# Adjusting the strain along [010] under uniaxial stress to reach a required density of Co3Ni3Pt2 (Pm)

The question is at which strain along [010] under uniaxial stress the density of Co3Ni3Pt2 (Pm) reaches 12.98 g/cm³, within 0.01 g/cm³. This is answered by calculations with PBEsol in VASP. Calculations can be carried out at 0, +1.5, +3 and +4.5 % only.

Starting at +3 %, the result is 12.83 g/cm³.

The value so far is too low. Since stretching a crystal usually lowers its density, the next run uses 0 %, which gives 12.98 g/cm³.

The target of 12.98 g/cm³ is thus met within tolerance, and the search stops here.